The lattice parameter a of CdCuPb2O4 (P4/mmm) is to reach 3.8572 Å, within 0.0030 Å, by a suitable choice of pressure. Calculations with PBE in the unnamed code find it. Only the settings 0, 1.5, 3 and 6 GPa can be used for runs.

The first run, at 1.5 GPa, gives 3.8399 Å.

With the value too low and given that pressure usually shortens the lattice parameters, the search moves to 0 GPa. Result: 3.8582 Å.

This matches 3.8572 Å within the tolerance, which ends the search.